The target is a density of 5.666 g/cm³ for Ti5SnN6 (C2/m), to within 0.020 g/cm³. Runs with PBE in the unnamed plane-wave code at different values of the biaxial strain in the (001) plane are used to locate it. We were able to run the calculations at 0, +1.5, +3 and +4.5 %, and at no other settings.

The initial setting is 0 %, and it gives 5.980 g/cm³. With the value too high, the choice of the next setting follows from the fact that stretching a crystal usually lowers its density. Accordingly, +1.5 % is tried next, and it yields 5.864 g/cm³. From a straight line through the latest two values, the target falls at roughly +4.1 %. Running the nearest setting, +4.5 %, gives 5.661 g/cm³. This is within the tolerance of the target, so the search ends here.

The complete set of runs, in order of execution, is given in the table that follows.

| strain (%) | density (g/cm³) |
|---|---|
| 0 | 5.980 |
| 1.5 | 5.864 |
| 4.5 | 5.661 |